The task is to find the pressure at which Al2SbAs (P-4m2) has a density of 4.10 g/cm³, within 0.01 g/cm³. I use PBEsol in VASP 6.6.1 for the calculations. Runs are available at 0, 1, 2, 3 and 4 GPa and at no other setting.

The first calculation is at 0 GPa. It gives 4.00 g/cm³. The current result is too low. I use the fact that pressure raises the density to choose the side, and run 1 GPa. The result is 4.06 g/cm³. The linear estimate from the last two runs is about 1.7 GPa. I use 2 GPa, the nearest available setting, which gives 4.12 g/cm³. I have to stop without a setting that fits. 1 GPa and 2 GPa sit next to each other and bracket 4.10 g/cm³, but each result is outside the tolerance. Of the two, 2 GPa comes closest at 4.12 g/cm³. On a straight line between them, the target would be met at about 1.7 GPa.